Calculations with mBJ in VASP are used to find the biaxial strain in the (110) plane at which the band gap of Sr2SnO4 (I4/mmm) equals 4.47 eV within 0.02 eV. Before these calculations, all structures had been relaxed with r2SCAN. The available settings are -1.6, -0.8, 0, +0.8 and +1.6 %. No other setting can be run.

The search begins at -0.8 %, with a result of 4.54 eV. Too high, but the direction is not yet clear from a single run. A second run at +0.8 % gives 4.36 eV. Drawing a straight line through the last two results puts the target near -0.18 %. The run at 0 %, the nearest setting, gives 4.46 eV. Since the result is within the tolerance, the search ends.